Using PBEsol in Quantum ESPRESSO 7.5, we search for the biaxial strain in the (10-10) plane at which the phonon-limited hole mobility at 300 K normal to the strained plane of SiC (wurtzite) equals 113.2 cm²/(V s) within 4.0 cm²/(V s). Mobilities combine HSE06 bands (VASP) with GGA electron–phonon couplings (Quantum ESPRESSO). The available runs cover -1, -0.5, 0, +0.5 and +1 %, and no other settings.

At +0.5 %, the first calculation gives 349.9 cm²/(V s). The result is too high, but a single run cannot tell us which way to move. A second run at +1 % gives 545.1 cm²/(V s). The linear estimate from the last two runs is about −0.11 %. Of the available settings, 0 % is nearest. It gives 140.9 cm²/(V s). That moved toward the target, but not far enough. The next run is further on, at −1 %, and gives 101.0 cm²/(V s). From a straight line through the last two points, the target should lie near −0.69 %. The closest setting we can use is −0.5 %, and there the result is 110.6 cm²/(V s). The result is within the tolerance, and the search is finished after five runs.